### AlGa4P5 (R3m): the shear strain between [11-20] and [1-100] required for a prescribed mean nearest-neighbour distance

The aim was to find the shear strain between [11-20] and [1-100] that brings the mean nearest-neighbour distance of AlGa4P5 (R3m) to 2.344 Å, within a tolerance of 0.001 Å, on the basis of r2SCAN calculations carried out in VASP. Runs can be carried out only at 0, +2.25, +4.5 and +6.75 %, with no intermediate settings.

The first run, at 0 %, gives 2.360 Å. With the first run placed at one end of the range of settings and its result too high, all remaining candidates lie on a single side. Among them, +4.5 % comes next, and it gives 2.343 Å. Since this is within the tolerance, the search is complete after two runs. Interpolated between the runs, the setting giving precisely 2.344 Å lies at about +4.24 %.